For PbS (rock salt), the question is what shear strain ε_xy gives an energy above the undeformed crystal of 1.2 meV/atom, within 0.1 meV/atom. Runs at different settings were calculated in the unnamed code with LDA. No settings other than +0.29, +0.57, +0.86, +1.14, +1.43, +1.71 and +2 % can be used in the calculations.

The first run, at +2 %, gives 2.4 meV/atom. The current result is too high. From physics it is known that the energy rises as the crystal is deformed further. Following this, the next run used +1.14 % and gave 0.8 meV/atom. With the target between the results for +1.14 % and +2 %, the setting +1.71 % is tried next. It gives 1.8 meV/atom. Since the target falls between the values at +1.14 % and +1.71 %, a run is made at +1.43 %, which lies in between. This gives 1.2 meV/atom. The result is within the tolerance, so the search is complete after four runs.

All of these runs are collected in the following table, in the order they were carried out.

```
strain (%)	energy above the undeformed crystal (meV/atom)
2	2.4
1.14	0.8
1.71	1.8
1.43	1.2
```